Minimum direct gap of LiMgAs (half-Heusler) as a function of strain along [001] under uniaxial stress

The aim is to find the strain along [001] under uniaxial stress at which LiMgAs (half-Heusler) has a minimum direct gap of 2.537 eV, within 0.001 eV. Method: G0W0@PBE in VASP. Structures had been relaxed with PBE before these calculations. Runs are possible only at the following settings: -0.75, 0, +0.75 and +1.5 %.

Starting at 0 % gives 2.534 eV. The value is below the target. With one run the direction is unknown, so a second run follows at +1.5 %. It gives 2.452 eV.

The last step moved away from the target, so the search turns to −0.75 % on the other side. It gives 2.537 eV. The result lies within the tolerance, so no further run is needed.